Problem: at which biaxial strain in the (001) plane does the volume per atom of IrMoGe2 (P2_1) reach 14.75 Å³, within 0.01 Å³? Calculations with PBEsol in GPAW answer this. The calculations are restricted to the settings -2.4, -1.6, -0.8 and 0 %.

The search begins at 0 %, where the value is 14.88 Å³. The last result is too high, and stretching a crystal usually gives it more volume. Accordingly, -0.8 % is tried next. It yields 14.83 Å³. A straight line through the last two runs reaches the target at about -2.08 %. The nearest available setting is -2.4 %, which gives 14.75 Å³. The result lies within the tolerance, and the search stops here, after three runs.